Matching a target minimum direct gap within a set of crystals of space group P3m1 that contain phosphorus

Which of 14 crystals of space group P3m1 that contain phosphorus has a minimum direct gap of 1.67 eV, to within 0.10 eV? To answer this, the minimum direct gap is calculated candidate by candidate with HSE06, using VASP. Before these calculations, the crystal structures had been relaxed with PBE. The following table lists the mean atomic mass of each candidate, which is already known.

```
candidate  mean atomic mass (u)
B3SbAsP                   43.35
Ga6AsP5                   54.01
Al3As2P                   43.63
Ga3AsP2                   57.67
Ga3InAsP3                 61.48
AlGaInP3                  50.74
Mg2PCl                    28.76
B2PN                      16.65
MgSnP2                    51.24
SiSnP2                    52.19
AlBSbP                    47.63
CdHgPCl                   94.86
Ga3SbAsP                  72.80
Al6AsP5                   32.64
```

In earlier results for crystals of space group P3m1 that contain phosphorus, those with a higher mean atomic mass have mostly shown a smaller minimum direct gap, and the selection of candidates relies on this.

1. We begin with AlBSbP, and the calculation gives 1.81 eV.
2. This is too high, so the next candidate should have a higher mean atomic mass. We choose AlGaInP3, whose mean atomic mass is 50.74 u, and obtain 1.86 eV.
3. Contrary to the guiding rule, AlGaInP3 moved the result away from the target, indicating that more than the mean atomic mass is involved. We continue with the remaining candidates. Since the result lies above the target, we turn to a crystal with a higher mean atomic mass, namely Ga6AsP5 at 54.01 u. It gives 1.73 eV.

Since the value falls inside the tolerance, the search ends here with this crystal as the one sought.